At which biaxial strain in the (0001) plane does the volume per atom of Al2GaP3 (P3m1) come to 19.22 Å³, within 0.03 Å³? We answered this with LDA calculations in the unnamed plane-wave code. Only -2.4, -1.6, -0.8 and 0 % are available as settings for the runs.

A first calculation at 0 % yields 19.91 Å³. The current result is too high. Because stretching a crystal usually gives it more volume, the search moved to −0.8 %, which gave 19.68 Å³.

A straight line through the last two runs points to about −2.40 %. The run at −2.4 %, the nearest setting, gives 19.22 Å³. The result is close enough to 19.22 Å³, so no further runs were needed.